The volume per atom of Ta (bcc) is to be brought to 17.74 Å³, within 0.01 Å³. The required biaxial strain in the (001) plane is found by runs with PET-OMAD-S, done in UPET 0.3.1. Available settings: 0, +0.5, +1 and +1.5 %. No other settings can be run.

A first run at 0 % gives 17.66 Å³. +1 % is chosen next. The reason is that the current value is too low and stretching a crystal usually gives it more volume. The run at +1 % gives 17.74 Å³. The result is close enough to 17.74 Å³, and the search is complete.